For TaNbO5 (I4mm), the minimum direct gap is to be brought to 1.240 eV, within 0.007 eV, by choosing the pressure. Calculations with WC in SIESTA at different settings settle the question. All structures had been relaxed with PBE before the properties were calculated with a different method. Here the available settings are 0, 2, 4, 6 and 8 GPa, and results exist for no others.

The first run, at 0 GPa, gives 1.129 eV. We started at one end of the available settings, and the value there is too low. Only the settings on the opposite side can help, so the next run uses 4 GPa and yields 1.200 eV. The linear estimate from the last two runs is about 6.3 GPa, so the next run is at the nearest available setting, 6 GPa. It gives 1.238 eV. This meets the target of 1.240 eV within the tolerance, which ends the search.